Target band gap of InCuO2 (P6_3/mmc): scan over biaxial strain in the (11-20) plane

The task was to find the biaxial strain in the (11-20) plane at which the band gap of InCuO2 (P6_3/mmc) reached 0.349 eV, within 0.009 eV. This was answered with calculations using LDA in CP2K. The calculations started from crystal structures that had been relaxed with PBEsol. The available settings were -1.6, -0.8, 0 and +0.8 %, and no runs were made at other values.

We started at +0.8 %, which gave 0.161 eV. The first result, obtained at the end of the available range, was too low. Only one direction was left to search, and -0.8 % was tried next. It gave 0.294 eV. A straight line through the last two runs reached the target at about -1.46 %. The nearest available setting was -1.6 %, which gave 0.350 eV. This was close enough to the target, and we stopped the search at that point.